At which strain along [010] under uniaxial stress does the band gap of LiSiNO (Pca2_1) reach 6.422 eV, within 0.008 eV? Calculations with r2SCAN+D3(BJ)-ATM in the unnamed code answer this. A run can be set up at -3.6, -2.4, -1.2 and 0 %, but not at any other setting.

At -1.2 %, the first value is 6.318 eV. Too low so far. To learn the direction, a second run is made at 0 %, giving 6.261 eV.

Drawing a straight line through the last two results puts the target near -3.4 %. The next run is at -3.6 %, the nearest setting available, and gives 6.417 eV. This is within the tolerance. The search is complete.

Below is a summary of all the runs, kept in the order in which they were done.

| strain (%) | band gap (eV) |
|---|---|
| -1.2 | 6.318 |
| 0 | 6.261 |
| -3.6 | 6.417 |